### CaZn2P2 (P-3m1): adjusting pressure to reach a prescribed volume per atom

The aim is to find the pressure at which the volume per atom of CaZn2P2 (P-3m1) reaches 16.55 Å³, within 0.20 Å³. This is determined by a series of PBEsol calculations in GPAW. Calculations are available only at the following settings: 0, 5, 10 and 20 GPa.

The first run, at 0 GPa, gives 18.53 Å³.

So far the value is too high. It is known that pressure lowers the volume per atom. The search therefore moves to 10 GPa, and the result is 16.66 Å³. With this result inside the tolerance, the search is complete after two runs.